## Strain along [001] under uniaxial stress needed for a given mean nearest-neighbour distance in Ba3In2O6 (I4/mmm)

At what strain along [001] under uniaxial stress does the mean nearest-neighbour distance of Ba3In2O6 (I4/mmm) come to 2.2455 Å, within a tolerance of 0.0020 Å? Calculations with PBEsol in VASP 6.6.1 are used to find out. Calculations for this entry are available only at -2.4, -1.2, 0, +1.2 and +2.4 %.

The search begins at -2.4 %, where the result is 2.2372 Å.

The value so far is too low, and since stretching a crystal usually moves its atoms apart, the next setting to try is 0 %, which gives 2.2526 Å.

Taking a straight line through the previous two runs, the target falls at about -1.1 %, and the closest setting that can be used, -1.2 %, produces 2.2447 Å.

The value is close enough to the target of 2.2455 Å, which ends the search after three runs.